# Screening crystals of space group Pmm2 that contain oxygen by maximum zone-centre phonon frequency without LO shift

Target: a maximum zone-centre phonon frequency without LO shift of 631 cm⁻¹, give or take 5 cm⁻¹. Candidates: 11 crystals of space group Pmm2 that contain oxygen. Method: PET-OMat-S in UPET 0.3.1, one crystal per run.

For every candidate, the volume per atom is available from earlier calculations. They are listed below.

| candidate | volume per atom (Å³) |
|---|---|
| Hf2NbGeO8 | 11.18 |
| KHf2BiO6 | 14.35 |
| TiTaPb2O6 | 13.21 |
| KLaHf2O6 | 14.09 |
| Ba2NbFeO6 | 14.02 |
| HfW2SiO10 | 12.90 |
| ZrNb2MoO8 | 10.84 |
| Zr2HfMoO8 | 11.12 |
| KScHf2O6 | 14.02 |
| Zr2HfNbO8 | 11.32 |
| Zr2HfVO8 | 11.04 |

For crystals of space group Pmm2 that contain oxygen, earlier results point one way: a larger volume per atom mostly comes with a higher maximum zone-centre phonon frequency without LO shift. The choice of candidate follows this. Hf2NbGeO8 first. Its maximum zone-centre phonon frequency without LO shift is 688 cm⁻¹. Too high, so we go to a smaller volume per atom: ZrNb2MoO8 (10.84 Å³), which gives 630 cm⁻¹. This is the crystal that was sought, with a value matching 631 cm⁻¹.